Si2GeO6 (C2), volume per atom. Want 13.11 Å³, within 0.01 Å³. Will scan strain along [001] under uniaxial stress. PBEsol calculations in Quantum ESPRESSO. The available settings are -1, 0, +1 and +2 %. Nothing in between can be run.

Initial setting 0 %. Got 13.04 Å³. +1 % is next, because stretching a crystal usually gives it more volume and the value so far is too low. It gives 13.11 Å³. Close enough to 13.11 Å³. Search done after two runs.